## Searching crystals that contain selenium for a target minimum direct gap

Using PBEsol in Quantum ESPRESSO, I calculate the minimum direct gap of 12 crystals that contain selenium one at a time until one gives 1.125 eV within 0.090 eV.

Each candidate's mean atomic mass is known beforehand and appears below.

| candidate | mean atomic mass (u) |
|---|---|
| SrLi4Se2Cl2 (P4/mmm) | 38 |
| ZnSe2 (Pa-3) | 74 |
| Mg2Zn4Te3Se3 (P3m1) | 77 |
| Mg7Se3S4 (R3m) | 38 |
| Be4CdSe2S3 (R3m) | 40 |
| Zn2CdSeS2 (P3m1) | 64 |
| Pb6Te3Se2S (C2/m) | 151 |
| GePbTeSe (R3m) | 122 |
| SiSe2 (P3_221) | 62 |
| AlCdAsSe (R3m) | 73 |
| Zn2Be3Cd2Se7 (R3m) | 67 |
| GeSn2Te2Se (P3m1) | 107 |

I chose candidates with this in mind: among crystals that contain selenium, earlier results show that the minimum direct gap is mostly smaller where the mean atomic mass is higher. The first candidate is SrLi4Se2Cl2, with a minimum direct gap of 2.887 eV. That is too high, so I take a crystal with a higher mean atomic mass next: GeSn2Te2Se, with 107 u. It gives 0.206 eV. The last two results, joined by a straight line, suggest a mean atomic mass of about 83 u. I take Mg2Zn4Te3Se3 (77 u) as the nearest candidate left and get 0.627 eV. A linear estimate from the last two results points to a mean atomic mass near 42 u. The closest remaining candidate is Be4CdSe2S3, at 40 u, which gives 2.039 eV. A straight line through the last two results puts the target at a mean atomic mass of about 64 u. Of the remaining candidates, Zn2CdSeS2 comes nearest (64 u), and it gives 1.130 eV. It matches the target of 1.125 eV, so the search ends with this crystal.